## A search of crystals that contain chlorine for a given minimum direct gap

Task: find which of 8 crystals that contain chlorine has a minimum direct gap of 5.397 eV, within 0.100 eV. Minimum direct gap is calculated one candidate at a time with LDA in GPAW 26.7.0. The table lists the formation energy of every candidate, taken from earlier calculations.

\begin{tabular}{lrr}
\hline
candidate & structure & formation energy (eV/atom) \\
\hline
Li2BiCl5 & I4/m & -1.53 \\
Li2ClF & P4/mmm & -2.39 \\
CsICl2 & R-3m & -1.45 \\
Cs4BrCl3 & Pmmm & -2.15 \\
Cd2HgCl6 & Immm & -0.99 \\
K2BrCl & R-3m & -2.07 \\
Li2ICl & R-3m & -1.72 \\
Rb4BrCl3 & Pmmm & -2.09 \\
\hline
\end{tabular}

The choice is guided by earlier results for crystals that contain chlorine: where the formation energy is higher, the minimum direct gap is mostly smaller.

Starting with Li2BiCl5, the calculated minimum direct gap is 2.072 eV.

To raise the value, Li2ClF (formation energy -2.39 eV/atom, so lower) is tried: 6.105 eV.

Linear estimate: formation energy near -2.24 eV/atom. The nearest remaining candidate, Cs4BrCl3 at -2.15 eV/atom, gives 4.592 eV.

The results and the guiding rule place the required formation energy between -2.39 eV/atom and -2.15 eV/atom, for a target of 5.397 eV. No remaining candidate has a formation energy in that range, so the search ends here. The nearest value obtained was 6.105 eV, for Li2ClF.